We want to find the strain along [100] under uniaxial stress at which HfTiO4 (P2_1) has a density of 7.67 g/cm³, within 0.01 g/cm³. The runs are done with PET-MAD-S 1.6+D3(BJ) in UPET 0.3.1. Keep in mind that calculations are available only at -1, -0.5, 0, +0.5 and +1 %, so the answer has to be one of these settings.

The calculation at 0 % comes out at 7.62 g/cm³.

So far the result is too low. Recall that stretching a crystal usually lowers its density. Following that, we try -1 % next and obtain 7.67 g/cm³. The result lies within the tolerance, and we are done.